Finding the biaxial strain in the (001) plane that gives NaBiS2 (I4_1/amd) a wanted mean nearest-neighbour distance

At which biaxial strain in the (001) plane does the mean nearest-neighbour distance of NaBiS2 (I4_1/amd) reach 2.811 Å, within 0.001 Å? We answer this with PBEsol calculations in the unnamed code. Only the settings 0, +1, +2 and +3 % are available for runs.

We start at 0 % and get 2.799 Å. The current value is too low. Since stretching a crystal usually moves its atoms apart, we choose +2 %, and the result is 2.807 Å. A straight line through the last two runs reaches the target at about +3.0 %. The nearest available setting is +3 %, which gives 2.811 Å. That is close enough to the target of 2.811 Å, and we are done after three runs.

Here are all the runs from this text, in the order they were carried out.

\begin{tabular}{lr}
\hline
strain (\%) & mean nearest-neighbour distance (Å) \\
\hline
0 & 2.799 \\
2 & 2.807 \\
3 & 2.811 \\
\hline
\end{tabular}